# Finding a match for a specified density among crystals that contain sulfur

To find a crystal among 14 crystals that contain sulfur whose density equals 7.0 g/cm³ within 0.2 g/cm³, we calculated the density candidate by candidate using PBEsol in GPAW.

For all candidates, the mean atomic mass is available in advance and is summarized below.

| candidate | mean atomic mass (u) |
|---|---|
| ScInSeS (R3m) | 67.7 |
| Ge3Sn2Te3S2 (Cm) | 90.2 |
| Zn2HgS3 (P3m1) | 71.3 |
| Ga2Tl2SeS3 (Pma2) | 90.4 |
| Zn2Cd2TeSe2S (P3) | 84.1 |
| SbAsTe2S (R3m) | 96.8 |
| MgCdS2 (P-4m2) | 50.2 |
| RuS2 (Pa-3) | 55.1 |
| Pt4TeSe4S3 (P3m1) | 110.0 |
| PtSnTe2S2 (P2/m) | 105.5 |
| ZnCd2S3 (P3m1) | 64.4 |
| AlGaS3 (C2/m) | 38.6 |
| BaFe2S4 (P6_322) | 53.9 |
| GaInCu2S4 (I-4) | 55.0 |

Earlier results for crystals that contain sulfur show that those with a higher mean atomic mass mostly also have a higher density, and this trend guided the choice among the candidates.

The search started with ZnCd2S3, whose density comes out as 4.7 g/cm³.

As the value lies below the target, the search continued with SbAsTe2S, which has a higher mean atomic mass of 96.8 u and gives 6.2 g/cm³.

The value falls short of the target, and we therefore selected PtSnTe2S2, whose mean atomic mass of 105.5 u is higher. Its calculation gives 7.3 g/cm³.

The search does not yield a crystal with the desired properties. On the basis of the results already in hand and the rule that directed the choice of candidates, such a crystal would have a mean atomic mass from 96.8 u to 105.5 u, but none of the untried candidates lies in this range. The nearest approach to it came from PtSnTe2S2, with 7.3 g/cm³.